# Search for the biaxial strain in the (001) plane that gives Cd6HgPbSe8 (Pm) the wanted mean nearest-neighbour distance

Using VASP 6.6.1 with PBEsol, a series of runs for Cd6HgPbSe8 (Pm) was made to locate the biaxial strain in the (001) plane that gives a mean nearest-neighbour distance of 2.6571 Å to within 0.0006 Å. Only the settings 0, +0.5, +1 and +1.5 % were accessible in the calculations.

The first run, at 0 %, gives 2.6529 Å.

Because stretching a crystal usually moves its atoms apart, a result that is too low points to +0.5 % as the next setting. That run gives 2.6572 Å. This lies within the tolerance, so the search ends here.